## Screening crystals of space group Immm for a target shear modulus

Calculations with PET-OMat-S in UPET were made one candidate at a time to find which of 10 crystals of space group Immm had a shear modulus of 74 GPa, with a tolerance of 5 GPa.

For each candidate, the volume per atom was available from previous calculations, as the table shows.

```
candidate	volume per atom (Å³)
Ru2MoSi6	13.463
CoPd2Si6	14.941
Ta3NiC4	10.421
Na5Br2Cl3	24.886
Fe2WB4	8.316
Lu2WMoO8	12.998
Ti4NbN5	9.917
TiIr2WO8	11.219
CdPb2S3	25.012
Ti2NbVO8	11.169
```

In choosing among the candidates, use was made of earlier results for crystals of space group Immm: those with a larger volume per atom had mostly shown a lower shear modulus.

The first crystal calculated was CdPb2S3. Its shear modulus came out at 21 GPa.

As the value was below the target, CoPd2Si6 was calculated next, having a smaller volume per atom, 14.941 Å³. It gave 18 GPa.

Against expectation, the result for CoPd2Si6 lay further from the target, showing that the volume per atom was not all that counted. Further candidates followed. Since the result was too low, the search moved to Fe2WB4, a crystal with a smaller volume per atom of 8.316 Å³. Its value was 168 GPa.

By a linear estimate through the last two results, the target lay at a volume per atom of about 12.468 Å³. Of those not yet calculated, Lu2WMoO8, at 12.998 Å³, came closest. It gave 77 GPa.

With this, the crystal in question had been found, and the search concluded.